Which biaxial strain in the (001) plane gives Cs2LiInCl6 (P4/mmm) the wanted strain normal to the plane

The question for Cs2LiInCl6 (P4/mmm) is which biaxial strain in the (001) plane gives a strain normal to the plane of 1.494 % within 0.100 %. Runs with PBEsol in VASP settle it. The available runs cover -1.6, -0.8, +0.8 and +1.6 % and no other settings.

We start at -0.8 % and obtain 0.738 %.

The value so far is too low. Since a crystal that is stretched in a plane usually gets thinner across it, the next run moves to -1.6 %. It gives 1.548 %. This is within the tolerance, so the search stops here.